### Finding the biaxial strain in the (100) plane at which ZrPtS4 (P2/m) reaches a given band gap

The task is to find the biaxial strain in the (100) plane that brings the band gap of ZrPtS4 (P2/m) to 0.492 eV, within 0.007 eV. Each run is a calculation with PBE+D3(BJ) in GPAW. Only the settings -3, -2, -1 and 0 % can be computed. Values between them are not available.

The search starts at 0 %, which gives 0.548 eV. The value from the first run is too high. That run used the outermost setting, so nothing lies further in that direction. We therefore turn to -1 %, and obtain 0.542 eV.

The last step went the right way, but not far enough. The next run is at -2 %, further on. It gives 0.494 eV. The target of 0.492 eV is thus met. The search required three runs.